We sought, among 13 films with (11-20) faces, a crystal with an ionisation energy of 5.30 eV, within 0.10 eV. The ionisation energy was calculated for one candidate at a time with HSE06 in VASP. Structural relaxation had been carried out with PBE before the present calculations. Each candidate's band gap is already known from earlier calculations, and the values are tabulated as follows.

| candidate | crystal structure | film | band gap (eV) |
|---|---|---|---|
| PbSb2O6(11-20) | P-31m | 8.1 Å | 3.49 |
| LaCuSO(11-20) | P-6m2 | 8.0 Å | 2.80 |
| MgCd2Te3(11-20) | P3m1 | 4.6 Å | 2.98 |
| Si3Sn(11-20) | R3m | 8.1 Å, H-capped | 1.80 |
| SiGe(11-20) | P-3m1 | 4.0 Å, H-capped | 3.43 |
| AlGa2SbP2(11-20) | P3m1 | 4.1 Å | 2.51 |
| Li4BrCl3(11-20) | R-3m | 9.3 Å | 5.69 |
| NaBiTeSe(11-20) | R3m | 8.7 Å | 2.00 |
| SrMg2N2(11-20) | P-3m1 | 7.3 Å | 1.49 |
| Ca2HN(11-20) | P-3m1 | 5.3 Å | 1.22 |
| LiMgH3(11-20) | R3c | 5.0 Å | 3.96 |
| ScAlN2(11-20) | P3m1 | 8.3 Å | 3.09 |
| Pb2SeS(11-20) | R-3m | 4.3 Å | 2.32 |

The choice of the next candidate draws on earlier results for films with (11-20) faces, in which a larger band gap was mostly accompanied by a higher ionisation energy.

The first calculation, for PbSb2O6(11-20), yields an ionisation energy of 8.12 eV. The value lies above the target. The next candidate, Ca2HN(11-20), has a smaller band gap of 1.22 eV and yields 2.91 eV. A straight line through the last two results puts the target at a band gap of about 2.26 eV. Of the remaining candidates, Pb2SeS(11-20) comes closest (2.32 eV), and it gives 5.29 eV. This crystal is therefore the one sought, and the search ends here.